Using PBEsol in Quantum ESPRESSO 7.5, I look for the biaxial strain in the (0001) plane at which ZnO (wurtzite) reaches an elastic constant C13 of 100.1 GPa, within 0.8 GPa. I can run calculations only at the following settings: 0, +1.2, +2.4 and +3.6 %.

At 0 %, the result is 112.0 GPa. My first run used the setting at one end of the range, and its result came out too high. That leaves only settings on one side, so I ran +1.2 % next, which gives 105.2 GPa. A straight line through the last two runs reaches the target at about +2.1 %. The nearest available setting is +2.4 %, which gives 99.6 GPa. This result lies within the tolerance of the target, and I stop after three runs.